Calculations with LDA in CP2K were used to find the pressure that brings the lattice parameter b of MoSnO5 (Amm2) to 3.7365 Å within 0.0040 Å. Within this data set, the setting takes the values 0, 5, 10 and 15 GPa only.

Starting at 0 GPa, the calculation gives 3.7615 Å. It is known that pressure usually shortens the lattice parameters. As the value so far is too high, the next run used 5 GPa and yielded 3.7342 Å. This meets the target: 5 GPa, with 3.7342 Å, after two runs.